We want the thickness of a film with (010) faces that brings the work function of NaCd (Pmmn) to 2.900 eV, allowing 0.010 eV either way. Calculations with PBEsol in GPAW 26.7.0 settle this. The workflow supports runs at 5.2, 7.8, 10.5 and 13.1 Å and at no other settings.

The starting point is 7.8 Å, with a result of 2.975 eV.

We are above the target but do not yet know which way to go, so we also run at 10.5 Å. That gives 2.907 eV. That falls within the tolerance, which finishes the search after two runs.